Here the search runs over crystals, not settings: 12 point defects in crystals that contain oxygen, each calculated in turn with MACE-MPA-0+D3(BJ) in MACE 0.3.16, until one has a defect formation energy of 3.145 eV within 0.300 eV. Each candidate's outward shift of the neighbours is known from earlier calculations and is shown below.

| candidate | crystal structure | defect | mean outward shift of neighbours (Å) |
|---|---|---|---|
| AlGa2InO6 | R3 | In vacancy, cell of 39 atoms | 0.056 |
| TiSnPb2O6 | Amm2 | O vacancy (site 5 of 5), cell of 29 atoms | −0.353 |
| Mg2SiGeO6 | R3 | Ge-on-Si antisite, cell of 40 atoms | 0.084 |
| Si2GeSnO8 | Cmmm | O vacancy (next to 1 Ge and 2 Si), cell of 23 atoms | −0.189 |
| CaZn5O6 | P3m1 | O vacancy (site 2 of 6), cell of 35 atoms | −0.222 |
| ZrHfTeO3 | – | Hf vacancy, sheet, cell of 23 atoms | 0.302 |
| LaZnPO | P4/nmm | P vacancy, −2.4% biaxial strain in the (001) plane, cell of 31 atoms | −0.204 |
| TiO2 | P4_2/mnm | O vacancy, cell of 23 atoms | 0.294 |
| BaTiO3 | P4mm | Ba vacancy, cell of 29 atoms | 0.052 |
| BaCa2PbO | P4/mmm | Pb vacancy, cell of 29 atoms | 0.053 |
| Ba2ZrTiO6 | Pmm2 | Ti vacancy, cell of 39 atoms | 0.155 |
| ZnSnO3 | R32 | Zn vacancy, cell of 39 atoms | 0.100 |

Earlier results for point defects in crystals that contain oxygen show that those with a larger outward shift of the neighbours mostly have a higher defect formation energy. We use this to guide the choice. Candidate one is the Zn vacancy in ZnSnO3, and its defect formation energy is 4.709 eV. Too high. We pick a crystal with a smaller outward shift of the neighbours, the Ba vacancy in BaTiO3 (0.052 Å), and get 8.916 eV. Against the rule of thumb, the Ba vacancy in BaTiO3 took us away from the target. The outward shift of the neighbours alone does not decide the result, so the search goes on. Since the value is too high, the next candidate has a smaller outward shift of the neighbours: the O vacancy in TiSnPb2O6 with −0.353 Å, giving 3.099 eV. That matches 3.145 eV closely enough, and we have found our crystal.